Problem: determine the strain along [010] under uniaxial stress that gives Sn2OF5 (C2/m) a minimum direct gap of 2.46 eV ± 0.01 eV. Method: PBEsol, as run in GPAW with local orbitals. All calculations used structures previously relaxed with r2SCAN. The setting can take only the values -2.4, -1.2, 0, +1.2 and +2.4 %, and each run uses one of these.

The search starts at +2.4 %. The result there is 2.43 eV. Since the first run sat at the end of the available range and fell short of the target, the remaining candidates all lie on one side. 0 % is taken next and yields 2.49 eV. A straight line through the last two points puts the target near +1.2 %. We run at +1.2 %, the nearest available setting, and obtain 2.46 eV. The result lies within the tolerance of the target value, and the search stops after three runs.